### Tuning the lattice parameter a of ZrFe6Ge6 (P6/mmm) by share of Ge replaced by Si

Question: at which share of Ge replaced by Si does the lattice parameter a of ZrFe6Ge6 (P6/mmm) reach 4.92 Å, within 0.01 Å? Calculations with PBEsol in GPAW are used to answer it. Only the following settings can be checked: 0, 16.7, 50, 83.3 and 100 %.

At 0 %, the starting point, the result is 4.97 Å.

Run one was made at the end of the range and returned too high a value. That leaves settings on one side only. 16.7 % comes next and gives 4.95 Å.

The next setting comes from a straight line through the last two runs, which hits the target at roughly 42 %. Nearest available is 50 %, with 4.91 Å.

Since this is within tolerance, the search ends after three runs.